The question here is which of 13 crystals of two elements has an extinction coefficient at 193 nm of 2.407, within 0.100, where the extinction coefficient at 193 nm is calculated with rev-vdW-DF2 in VASP one candidate at a time.

The table below collects the minimum direct gap for every candidate, taken from earlier calculations.

```
candidate  structure  minimum direct gap (eV)
SiS2       CdI2 type                    1.940
ZrS2       CdI2 type                    1.450
PbS             Cmcm                    1.063
GeH4            C2/c                    1.603
AuCl3         P2_1/c                    1.119
SiO2       CdI2 type                    6.223
WSe2        P6_3/mmc                    1.516
Se2C            Cmce                    1.884
SiSe2      CdI2 type                    1.065
CO2             Cmce                    6.868
Lu2S3           Pnma                    0.587
Te2C            Cmce                    0.547
MoO3          P2_1/m                    2.636
```

To pick candidates, we rely on what earlier results for crystals of two elements show: those with a larger minimum direct gap mostly have a lower extinction coefficient at 193 nm.

Starting with GeH4, the extinction coefficient at 193 nm is 1.031. Below target. The next choice is Lu2S3, with a smaller minimum direct gap of 0.587 eV. Its result is 2.356. This crystal meets the tolerance, and the search closes after two runs.